### A search over crystals of space group P4/mmm for a given entropy at 298 K

Among 12 crystals of space group P4/mmm, one is sought with an entropy at 298 K of 24.62 J/(K·mol of atoms), within 1.00 J/(K·mol of atoms). Since each entropy at 298 K must be calculated with PET-OMAD-S in UPET 0.3.1, the candidates are taken one by one. Earlier calculations give the mean nearest-neighbour distance for each candidate, as shown below.

```
candidate,mean nearest-neighbour distance (Å)
Na2HF,2.35
AuPt,2.81
TiGaN2,2.09
Cd3SnSe4,2.81
PdPt,2.75
PdRu,2.67
Sc2BiSb,2.93
Al3Co,2.52
ZnAlRh2,2.57
Ta3Nb,2.84
PtRh,2.72
Ti2CN,2.12
```

Earlier results for crystals of space group P4/mmm show that those with a larger mean nearest-neighbour distance mostly have a higher entropy at 298 K. This guides the choice of the next candidate.

For ZnAlRh2, taken first, the result is 28.27 J/(K·mol of atoms).

Since the value lies above the target, Al3Co follows, with its smaller mean nearest-neighbour distance of 2.52 Å. It yields 24.39 J/(K·mol of atoms).

With this value the target of 24.62 J/(K·mol of atoms) is met within the tolerance, and this crystal is taken as the one sought.